The target is a minimum direct gap of 0.3 eV ± 0.1 eV for Si3Ge2 (R3m). The biaxial strain in the (0001) plane is varied, and each setting is evaluated with PBEsol in VASP 6.6.1. These calculations start from structures relaxed with a different method, PBE. Of all conceivable settings, runs are possible only at -1.2, 0, +1.2 and +2.4 %.

The first setting tested was 0 %, giving 0.7 eV. The value exceeds the target, and with a single point the direction of change is unknown. A second calculation at +2.4 % gave 0.3 eV. The required value of 0.3 eV is reproduced within the tolerance. No further settings were tried.